Which of 11 films that contain arsenic has an electron affinity of 3.8 eV, to within 0.1 eV? We calculate the electron affinity with PBE in SIESTA, one candidate at a time. The crystal structures had been relaxed beforehand with a different method, PBEsol. The following table collects the band gap of the candidates, as found in earlier calculations.

```
candidate,crystal structure,film,band gap (eV)
Ga4InAs2P3(11-20),R3m,4.0 Å,1.78
AlIn2Sb2As(11-20),P3m1,6.6 Å,0.33
LiAsSe2(010),Cc,10.8 Å,0.83
AlGaIn3As5(11-20),R3m,4.2 Å,1.71
Ga3SbAs2(100),Imm2,4.1 Å,1.42
GaAlAs2(010),Pmc2_1,20.8 Å,1.30
In3Sb2As(11-20),P3m1,4.5 Å,1.33
GaInAs2(11-20),R3m,6.2 Å,0.36
AlGa2As2N(100),Imm2,3.7 Å,0.45
In3AsPN(11-20),P3m1,4.0 Å,1.70
Ga3InAs4(010),Cm,10.2 Å,1.21
```

Earlier results for films that contain arsenic show that those with a larger band gap mostly have a smaller electron affinity. This guides the choice of the next candidate.

The search begins with Ga4InAs2P3(11-20), which gives 3.5 eV. The result lies below the target. We therefore move to Ga3SbAs2(100), with a smaller band gap of 1.42 eV, and obtain 3.5 eV. That is too low, so next we take a crystal with a smaller band gap: Ga3InAs4(010), whose band gap is 1.21 eV. It gives 3.8 eV. Since the result lies within the tolerance, this is the crystal sought and no further candidates need checking.